Screening of crystals of space group Cm for a chosen value of the bulk modulus

Which of 12 crystals of space group Cm reaches a bulk modulus of 126.9 GPa within 4.0 GPa? I address this with MACE-MPA-0 calculations in MACE, one candidate after another. I start from the volume per atom values of the candidates, known from earlier calculations and collected in the following table.

```
candidate,volume per atom (Å³)
AlGa3P2N2,15.71
NiPd2Sn4,20.31
AlGa3SbAs3,24.97
AlGa2In2As5,25.91
BaSrZrRuO6,14.01
NiPd2RuSi8,15.25
VW2SiGe5,14.87
Ni7PdSi8,12.42
In4SbAsP2,29.50
Mg2ZnCdCu2O6,12.83
Sc2TiSiO7,12.65
Zn2Al3GaO8,10.37
```

Among crystals of space group Cm, a larger volume per atom has mostly gone with a lower bulk modulus in earlier results, and I rely on this to choose among the candidates. A first calculation for Ni7PdSi8 yields 160.8 GPa. Since the value is too high, the next candidate should have a larger volume per atom. I take NiPd2RuSi8 (15.25 Å³), which yields 124.6 GPa. The value agrees with 126.9 GPa within the tolerance, so this crystal is the answer to the search.